CoPt3Si3Ge (Pm), in-plane stress. Want -2.4 GPa, within 0.2 GPa. Will scan biaxial strain in the (010) plane. SevenNet-0 calculations in SevenNet. The available settings are -2, -1, +1 and +2 %. Nothing in between can be run.

Initial setting -1 %. Got -1.0 GPa. -2 % is next, because more stretching needs more tensile stress and the value so far is too high. It gives -2.4 GPa. Close enough to -2.4 GPa. Search done after two runs.